The task is to find which of 10 crystals with the rock-salt structure has a lattice parameter a of 5.6239 Å, to within 0.0700 Å. The lattice parameter a is calculated for one candidate at a time with revTPSS in VASP 6.6.1. Each candidate's mean atomic mass is known in advance, as shown here.

| candidate | mean atomic mass (u) |
|---|---|
| SnP | 75 |
| SnS | 75 |
| InAs | 95 |
| SbTe | 125 |
| GeTe | 100 |
| PbTe | 167 |
| SnSe | 99 |
| InN | 64 |
| ScN | 29 |
| AlN | 20 |

Earlier results for crystals with the rock-salt structure show that those with a higher mean atomic mass mostly have a larger lattice parameter a. This guides the choice of candidates. SbTe was calculated first and gives 6.2621 Å. The value exceeds the target. We therefore moved to InAs, whose mean atomic mass is lower at 95 u, and obtained 5.6632 Å. This is the crystal sought, and the search ends after two runs.